## Search among crystals that contain boron for a chosen maximum atomic orbital moment

The question here is which of 8 crystals that contain boron has a maximum atomic orbital moment of 0.012 μB, within 0.002 μB. The maximum atomic orbital moment was calculated with PBEsol+SOC in VASP, for one candidate at a time. The geometries entering these calculations come from a prior relaxation with PBEsol.

The following table lists the maximum atomic spin moment of each candidate, taken from earlier calculations.

| candidate | max. spin moment of an atom (μB) |
|---|---|
| FeCo3B4 (Pm) | 0.84 |
| MnB (Cmcm) | 1.71 |
| Fe6Ge2B (P-62m) | 2.25 |
| SmB5C (P4mm) | 5.46 |
| MnB2 (P6/mmm) | 1.73 |
| MnFeB (P4/mbm) | 1.16 |
| Fe6SiGeB (P-6) | 2.20 |
| CrB2 (P6/mmm) | 0.65 |

In earlier results for crystals that contain boron, the maximum atomic spin moment and the maximum atomic orbital moment mostly rise together, so that a larger maximum atomic spin moment goes with a larger maximum atomic orbital moment. We use this to pick candidates.

The first candidate is Fe6Ge2B, whose maximum atomic orbital moment comes out as 0.055 μB. Too high a value calls for a smaller maximum atomic spin moment. The next candidate is Fe6SiGeB, at 2.20 μB, and it gives 0.051 μB. The value lies above the target. A crystal with a smaller maximum atomic spin moment is therefore next: MnB, whose maximum atomic spin moment is 1.71 μB. It gives 0.013 μB. That matches the target of 0.012 μB, so this is the crystal sought, found after three runs.